Problem: find the biaxial strain in the (110) plane at which the volume per atom of Ga2SbAs (P-4m2) reaches 26.514 Å³ within 0.040 Å³. The volume per atom is calculated with MACE-MPA-0 in MACE 0.3.16. Runs can be performed at -1.6, -0.8, 0, +0.8 and +1.6 %, and at no other setting.

Run 1: at +0.8 %, result 26.908 Å³.

It is known that stretching a crystal usually gives it more volume. With the present value too high, the next run uses 0 % and gives 26.723 Å³.

The linear estimate based on the last two runs is −0.90 %. At −0.8 %, the nearest setting available, the result is 26.530 Å³.

The deviation from 26.514 Å³ is within the tolerance. The search is complete after three runs.